**Searching crystals that contain magnesium for a given cohesive energy**

The search covers 12 crystals that contain magnesium, looking for a cohesive energy of 4.979 eV/atom give or take 0.080 eV/atom. Each candidate is calculated in turn, with AFQMC in the unnamed plane-wave code. Geometries come from an earlier relaxation with r2SCAN.

Known in advance for every candidate is its mean atomic mass, given here.

```
candidate           mean atomic mass (u)
MgSe (wurtzite)                     51.6
MgSe (zinc blende)                  51.6
SrMg2O3 (Immm)                      30.7
Mg2AsN3 (Cmc2_1)                    27.6
MgS (NiAs type)                     28.2
MgSb2O6 (C2/m)                      40.4
MgCdSeS (Pmm2)                      61.9
MgCN2 (R-3m)                        16.1
MgC2 (C2/m)                         16.1
MgAs2O6 (C2/m)                      30.0
MgTe (NiAs type)                    76.0
Mg2SiGeN4 (I-4)                     25.7
```

In earlier results for crystals that contain magnesium, the cohesive energy was mostly lower where the mean atomic mass was higher. This rule, limited to crystals that contain magnesium, informs the selection.

MgSb2O6 is calculated first and gives 4.353 eV/atom.

That is too low, so next comes a crystal with a lower mean atomic mass: Mg2SiGeN4, at 25.7 u. It gives 4.934 eV/atom.

That settles it: Mg2SiGeN4, with 4.934 eV/atom, meets the target.